### Ionisation energy of SiSn (zinc blende) as a function of thickness of a hydrogen-capped film with (110) faces

At which thickness of a hydrogen-capped film with (110) faces does the ionisation energy of SiSn (zinc blende) reach 4.673 eV, within 0.010 eV? Calculations with PBEsol in VASP answer this. Runs are available only at 6.4, 8.5, 10.6 and 12.7 Å.

The first run, at 10.6 Å, gives 4.489 eV.

Since the value is too low and its trend unknown, the next run goes to 6.4 Å and gives 4.675 eV.

The target of 4.673 eV is met within the tolerance, and the search is complete.